### Young's modulus of AlRu (CsCl type) as a function of pressure

The aim is to find the pressure at which AlRu (CsCl type) has a Young's modulus of 350.7 GPa, within 3.0 GPa. Method: PBEsol in Quantum ESPRESSO. Calculations can be done at 0, 3, 6 and 12 GPa and at no other setting.

First run: 0 GPa, result 298.0 GPa. Starting at the extreme setting left a value that is too low. Every remaining setting lies on one side. The next run uses 3 GPa and gives 311.3 GPa. A straight line through the last two runs reaches the target at about 11.9 GPa. The nearest available setting is 12 GPa, which gives 349.5 GPa. This is within the tolerance of the target, so the search ends.